## Search over biaxial strain in the (001) plane for the target minimum direct gap of Al4As3P (Pmm2)

The goal is the biaxial strain in the (001) plane that brings the minimum direct gap of Al4As3P (Pmm2) to 1.035 eV, with a tolerance of 0.010 eV. The runs use PBEsol in VASP 6.6.1. The search is limited to the settings 0, +1, +2 and +3 %.

We start at +1 % and obtain 1.239 eV. This is too high, and one run does not show which way to move, so the second run goes to 0 %. It gives 1.295 eV.

We turn back and run at +3 %, on the other side, which gives 1.037 eV. This value falls within the tolerance, and the search concludes.